## Picking one of the crystals of space group R3 that contain oxygen by its lattice parameter a

The task is to find which of 14 crystals of space group R3 that contain oxygen has a lattice parameter a of 4.903 Å, within 0.020 Å. The lattice parameter a is calculated one candidate at a time with SevenNet-0+D3(BJ) in SevenNet 0.13.0.

What we did know from the start is the mean atomic mass of each crystal:

\begin{tabular}{lr}
\hline
candidate & mean atomic mass (u) \\
\hline
Sc3BiO6 & 43.98 \\
Sc2AlGaO6 & 28.26 \\
Al2GaInO6 & 33.45 \\
MgZnSn2O6 & 42.31 \\
LiTa2CuO6 & 52.84 \\
LaScBi2O6 & 69.78 \\
LiTa2AgO6 & 57.27 \\
LiTa2AuO6 & 66.18 \\
MgCdGeSnO6 & 42.40 \\
AlGa3O6 & 33.21 \\
AlGaO3 & 28.94 \\
LaYAlGaO6 & 42.05 \\
AlGaIn2O6 & 42.23 \\
Mg2HfSiO6 & 35.12 \\
\hline
\end{tabular}

Earlier results for crystals of space group R3 that contain oxygen show that those with a higher mean atomic mass mostly have a larger lattice parameter a. That gives a sensible way to choose which candidate to try.

The search begins with AlGa3O6. Its lattice parameter a is 4.969 Å. This is more than the target, which points toward a lower mean atomic mass. AlGaO3, with 28.94 u, gives 4.902 Å. This is close enough to the target of 4.903 Å, so the search ends here, after two runs.